The pressure is sought at which the lattice parameter a of Li2NF (P-6m2) reaches 2.955 Å, within 0.008 Å. This is answered by calculations with PBEsol in VASP 6.6.1. Calculations can be carried out at 0, 5, 10 and 15 GPa, and at no other settings.

The search is started at 0 GPa. The result is 3.016 Å.

5 GPa is chosen next. The reason is that the current value is too high and pressure usually shortens the lattice parameters. The run at 5 GPa gives 2.951 Å. The target of 2.955 Å is therefore reached within the tolerance. The search stops here.